The question considered here is which biaxial strain in the (001) plane brings the volume per atom of Mo4SiGe7 (Pm) to 16.3 Å³, to within 0.1 Å³. It is answered by calculations in VASP 6.6.1 with PBEsol. Runs were possible at 0, +1.5, +3 and +4.5 % only, and the discussion below is confined to these settings.

As a starting point, the calculation at 0 % gives 15.3 Å³. At +3 %, the calculation gives 16.0 Å³. This setting was selected because the preceding value was too low and because stretching a crystal usually gives it more volume.

The straight line defined by the last two results crosses the target at roughly +4.3 %. The run at +4.5 %, the nearest setting, gives 16.3 Å³. This is sufficiently close to the target value of 16.3 Å³, and the search ends here.